Control of the minimum optical phonon frequency of ThGeO4 (I4_1/amd) by strain along [100] under uniaxial stress

Calculations with PBEsol in the unnamed code were used to find the strain along [100] under uniaxial stress at which ThGeO4 (I4_1/amd) has a minimum optical phonon frequency of 93.42 cm⁻¹, within 1.00 cm⁻¹. Only the settings -3, -2, -1 and 0 % can be computed.

At 0 %, the first calculation gave 101.00 cm⁻¹. The search began at an extreme setting. That run gave a value above the target. All remaining candidates therefore lie on one side. The next run, at −1 %, gives 94.04 cm⁻¹. This lies within the tolerance of the target value. No further runs are needed.